We seek, among 14 crystals that contain aluminium, a crystal with an effective hole mass of 0.46 mₑ to within 0.06 mₑ. Each candidate is calculated in turn with WC, using SIESTA. The crystal structures used here had been relaxed beforehand with PBE.

The band gap of each candidate is already known from earlier calculations and is listed in the following table.

```
candidate            band gap (eV)
LaScAl2O6 (R32)              3.728
GaAlN2 (Pmn2_1)              2.785
Al2Ga2InAsP4 (Cm)            1.464
Al2In3As2P3 (R3m)            0.533
La2YAl3O9 (P-3m1)            3.137
Al2Ga2InAs2P3 (Cm)           1.265
Al2Ga3N5 (I-4m2)             2.345
ScAl2GaO6 (R3)               4.327
Al2Ga3As5 (I-4m2)            0.723
Sc2AlGaIn2N6 (Pmm2)          1.397
NaLiAl2O4 (Pc)               3.958
AlGaInP3 (Cm)                1.476
Al2Ga2InAs4P (Cm)            0.746
AlIn5P6 (P-4m2)              0.764
```

For crystals that contain aluminium, earlier results suggest a simple guide: a larger band gap usually comes with a larger effective hole mass. The choice of candidates follows this rule.

1. Taking Al2Ga2InAs4P as the first candidate, we obtain an effective hole mass of 0.13 mₑ.
2. Since the result falls short of the target, we turn to a larger band gap and take Al2Ga2InAs2P3, with 1.265 eV, which gives 0.19 mₑ.
3. A linear estimate through the last two points gives a band gap of about 3.600 eV for the target. The remaining candidate closest to this is LaScAl2O6, with 3.728 eV, and the calculation gives 0.98 mₑ.
4. Joining the last two results by a straight line suggests a band gap of about 2.107 eV for the target. Among the crystals not yet calculated, Al2Ga3N5, with 2.345 eV, lies nearest, and its result is 0.52 mₑ.

The value lies within the tolerance, so this is the crystal the search was meant to find.